The lattice parameter a of GaCu2Ir (Heusler) is to be brought to 5.812 Å, within 0.008 Å, by adjusting the pressure. All runs use PBEsol in GPAW 26.7.0. Calculations are available only at the following settings: 0, 5, 10, 15 and 20 GPa.

A first calculation is made at 5 GPa, with the result 5.857 Å.

At this stage the result is too high. It is known that pressure usually shortens the lattice parameters. The search therefore moves to 15 GPa, where the value is 5.779 Å.

From the last two runs, a linear estimate puts the target at approximately 10.8 GPa. The nearest setting that can be used is 10 GPa, which gives 5.816 Å.

The target is thereby reached within the tolerance, which ends the search after a total of three runs.

The complete record of runs, in the order in which they were made, is as follows.

| pressure (GPa) | a (Å) |
|---|---|
| 5 | 5.857 |
| 15 | 5.779 |
| 10 | 5.816 |